Task: among 15 crystals that contain gallium, find one with a formation energy of -0.115 eV/atom, within 0.020 eV/atom. The formation energy is calculated one candidate at a time with PET-OMat-S in UPET 0.3.1. Candidates and their mean nearest-neighbour distance, from earlier calculations:

```
candidate     structure  mean nearest-neighbour distance (Å)
GaIn3Sb4            R3m                               2.8053
Ga3SbP2            Imm2                               2.4304
MnGaSe2I           P2/m                               2.6320
Ga3In3SbAsP4         Pm                               2.4888
Ga2InSb3           Imm2                               2.7189
Al5GaAs3P3           Cm                               2.4107
GaIn6As2P5         I4mm                               2.6387
Al3Ga2Sb4P          R3m                               2.5932
AlGa2In3As6          C2                               2.5494
TiAl2GaSb4        P-4m2                               2.7036
ScGaInN3           C2/c                               2.1886
HfGa            WC type                               2.9419
Ga2SbAsP2          Imm2                               2.4739
AlGa3In2N6         P31m                               1.9691
Al2GaPN4          I-42m                               1.8266
```

Among crystals that contain gallium, those with a larger mean nearest-neighbour distance mostly have a higher formation energy, according to earlier results. The choice follows that.

First up: Ga3In3SbAsP4. Result: -0.232 eV/atom.

To bring the value up, the next candidate has a larger mean nearest-neighbour distance: Ga2InSb3 (2.7189 Å). It returns -0.123 eV/atom.

This is the crystal that was looked for.